The share of In replaced by Al is varied until the band gap of In6AsP5 (R3) equals 2.118 eV to within 0.080 eV. Each run is a calculation with HSE06@PBE in GPAW 26.7.0. All calculations were performed on structures that had been relaxed beforehand with PBE. Calculations are available only at the following settings: 0, 16.7, 50, 83.3 and 100 %.

At 16.7 %, the starting point, the calculation returns 1.340 eV. This is too low. Since a single run does not show in which direction to move, a second run is made at 50 %, giving 2.128 eV. This is sufficiently close to 2.118 eV, and the search concludes at this point.